### Search over pressure for a chosen change in volume per atom of SrBiSbO6 (P312)

Target: a change in volume per atom of -14.17 % for SrBiSbO6 (P312), within 0.60 %. Calculations with PBE+D3 in CP2K search over pressure. Available settings for runs: 5, 10, 15 and 20 GPa, and none in between.

A first calculation at 10 GPa yields -10.69 %. The value exceeds the target, and the right direction is not yet clear. At 15 GPa, the result is -14.43 %. The result lies within tolerance, and the search is complete after two runs.